## Biaxial strain in the (100) plane and the volume per atom of Hf2VWO8 (Cmmm)

The biaxial strain in the (100) plane is sought at which the volume per atom of Hf2VWO8 (Cmmm) comes to 11.628 Å³, within 0.030 Å³. The volume per atom is calculated with r2SCAN in VASP. Only the settings -1, 0, +1 and +2 % are available for calculation.

Run 1 (0 %): 11.823 Å³. Result so far: too high. Known relation: stretching a crystal usually gives it more volume. Next setting accordingly: −1 %. Value: 11.630 Å³. This is close enough to the target, and the search ends here after two runs.